## Dependence of the lattice parameter c of SnSe2 (CdI2 type) on share of Sn replaced by Hf

Target: a lattice parameter c of 6.1726 Å ± 0.0010 Å for SnSe2 (CdI2 type). Parameter varied: share of Sn replaced by Hf. Method: PET-MAD-S 1.6+D3(BJ), UPET. The protocol allows calculations at 0, 5.56, 11.11 and 16.67 % and at no intermediate or further settings.

Run 1, at 11.11 %, gives 6.1807 Å. This is too high. As the direction is not yet known, a second run is made at 16.67 %, giving 6.1891 Å.

A straight line through the last two runs reaches the target at about 5.7 %. The nearest available setting is 5.56 %, which gives 6.1731 Å. The value is within the tolerance, which ends the search after three runs.

The table below records every run in the sequence in which it was made.

| share replaced (%) | c (Å) |
|---|---|
| 11.11 | 6.1807 |
| 16.67 | 6.1891 |
| 5.56 | 6.1731 |